**Density of states near the Fermi level as a selection criterion within films with (001) faces that contain silicon**

The aim is to find, among 14 films with (001) faces that contain silicon, a crystal whose density of states near the Fermi level is 0.38 states/eV per atom to within 0.01 states/eV per atom. The density of states near the Fermi level was computed with r2SCAN in the unnamed plane-wave code, one candidate at a time.

Earlier calculations give the mean nearest-neighbour distance of every candidate. These values are collected in the table below.

| candidate | crystal structure | film | mean nearest-neighbour distance (Å) |
|---|---|---|---|
| PtSi(001) | Pnma | 5.9 Å | 2.446 |
| Ti3V2Si10(001) | – | 11 Å, V at the surface | 2.464 |
| W2MoSi6(001) | C2/m | 8.9 Å | 2.512 |
| PdSi(001) | – | 12 Å, Si at the surface | 2.423 |
| Zr2Ti3Si10(001) | – | 11 Å, Zr at the surface | 2.541 |
| CoNiSiGe(001) | P2_1/m | 17.6 Å | 2.272 |
| ZrSi2(001) | Cmcm | 9.2 Å | 2.527 |
| TiSi2(001) | Fddd | 8.5 Å | 2.490 |
| TiSi(001) | Pnma | 12.4 Å | 2.458 |
| Ta2NbSi2Ge4(001) | – | 13 Å, Ge at the surface | 2.619 |
| ZrHfSi2(001) | – | 12 Å, Zr at the surface | 2.545 |
| NiSi(001) | Pnma | 14.0 Å | 2.260 |
| CoIrSiGe(001) | P2_1 | 4.7 Å | 2.304 |
| CoNi4Si5(001) | – | 14 Å, Co at the surface | 2.252 |

In earlier results for films with (001) faces that contain silicon, the mean nearest-neighbour distance and the density of states near the Fermi level mostly rise together, so that a larger mean nearest-neighbour distance goes with a higher density of states near the Fermi level. We use this to pick candidates.

1. The first candidate is TiSi2(001), whose density of states near the Fermi level comes out as 0.70 states/eV per atom.
2. This is above the target, so we turned to CoNi4Si5(001), whose mean nearest-neighbour distance of 2.252 Å is smaller. Its result is 0.27 states/eV per atom.
3. Fitting a straight line to the last two results gives a mean nearest-neighbour distance of about 2.313 Å for the target. The next candidate is CoIrSiGe(001) (2.304 Å), the nearest one remaining, which gives 0.34 states/eV per atom.
4. This is too low, so the next candidate should have a larger mean nearest-neighbour distance. We chose PdSi(001), with a mean nearest-neighbour distance of 2.423 Å, which gives 0.38 states/eV per atom.

This crystal is the one we were looking for, and the search ends here.